Let us find, among 17 crystals of space group Fmm2, one whose density is 7.3 g/cm³ within 0.5 g/cm³. We calculate the candidates one by one with LDA in SIESTA.

To guide the choice, we use the mean atomic mass, which is known for all candidates:

```
candidate     mean atomic mass (u)
TaWMo                        153.6
Si3Ge2C3                      33.2
SiC3                          16.0
InB2P3                        38.2
ScB2N3                        18.1
AlB6SbN6                      21.3
ZnAu2GeSe2S2                  94.3
Rb2TeBr3Cl3                   71.6
TiAg4Se2S2                    77.9
TaV7N8                        40.6
BN                            12.4
ZnCu2PbSe2S2                  77.7
ZnCu2SnSe2S2                  66.7
TaW7N8                        98.7
AlB6PN6                       14.8
AlB2N3                        15.1
Pb2Se3S                      113.9
```

Earlier results for crystals of space group Fmm2 show that those with a higher mean atomic mass mostly have a higher density. We use this to guide the choice.

First up is AlB2N3, with a result of 2.6 g/cm³.

This is too low, so a crystal with a higher mean atomic mass is chosen next: Rb2TeBr3Cl3, with a mean atomic mass of 71.6 u. It gives 4.1 g/cm³.

Since the result is too low, TaW7N8 comes next. Its mean atomic mass of 98.7 u is higher. The calculation gives 16.4 g/cm³.

Using a linear estimate through the last two points, we aim for a mean atomic mass of about 78.7 u. That leads us to TiAg4Se2S2, with 77.9 u, and the result is 6.1 g/cm³.

Being below the target, the result points to a higher mean atomic mass. For ZnAu2GeSe2S2 (mean atomic mass 94.3 u), the calculation gave 7.0 g/cm³.

This crystal meets the target, and we have found it after five runs.